Selecting from crystals of three elements by volume per atom

There are 10 crystals of three elements to choose from. We want a volume per atom of 21.6 Å³, with a tolerance of 0.7 Å³. UPET computes one candidate at a time with PET-OMat-S. The table below lists the known mean atomic mass of each candidate.

```
candidate     structure  mean atomic mass (u)
TiTaRu2            P2/m                 107.7
Al3NiRu2          P-3m1                  57.0
BaSnS2             R-3m                  80.0
AuPd2Sn          P4/mmm                 132.1
VMnC2              Amm2                  32.5
NbWSi4             Cmmm                  64.8
CaYMg4            P-6m2                  37.7
ZrPdSn     half-Heusler                 105.5
Al3C2F            P-4m2                  20.7
NbSi3N4           Pm-3m                  29.1
```

For crystals of three elements, mean atomic masses and volumes per atom mostly rise together in earlier results. So a higher mean atomic mass points to a larger volume per atom. The choice follows this rule. The search begins with Al3NiRu2. It gives 13.0 Å³. The result lies below the target. So we move to a higher mean atomic mass. ZrPdSn, with 105.5 u, gives 21.7 Å³. That is the crystal we wanted. The search took two runs.